## Matching a target minimum direct gap within films with (101) faces

We search among 12 films with (101) faces for a crystal with a minimum direct gap of 0.481 eV, within 0.100 eV. We calculate the minimum direct gap for one candidate at a time with PBEsol in VASP. The table below gives the mean nearest-neighbour distance of every candidate from earlier calculations.

```
candidate         crystal structure                    film  mean nearest-neighbour distance (Å)
LiMgN(101)                 P4_2/mmc                  11.5 Å                               2.0879
ScAlN2(101)                I4_1/amd                   7.7 Å                               1.9713
GeO2(101)                    rutile                   9.7 Å                               1.8155
InTlSe2(101)                 I4/mcm                  10.4 Å                               2.6973
BaZn2As2(101)                I4/mmm                   3.9 Å                               2.5792
PtS(101)                   P4_2/mmc                  12.1 Å                               2.2727
HfO2(101)                  P4_2/nmc                  11.7 Å                               2.0632
Ba3In2O6(101)                I4/mmm                   8.2 Å                               2.2340
Li4WO4(101)                    I4/m                   5.8 Å                               1.9049
InTe(101)                    I4/mcm                   8.1 Å                               2.8722
Sc2BiSeBrO3(101)                  –  7 Å, Se at the surface                               2.1345
Sc2BiSBrO3(101)                   –   7 Å, S at the surface                               2.1203
```

The choice of candidates follows a trend seen in earlier results for films with (101) faces. In these, a larger mean nearest-neighbour distance usually comes with a smaller minimum direct gap.

Our first calculation, for Sc2BiSeBrO3(101), gives 2.931 eV.

To bring the value down, we move to InTe(101), which has a larger mean nearest-neighbour distance (2.8722 Å). Its result is 0.545 eV.

With this result inside the tolerance, the search identifies this crystal and concludes after two runs.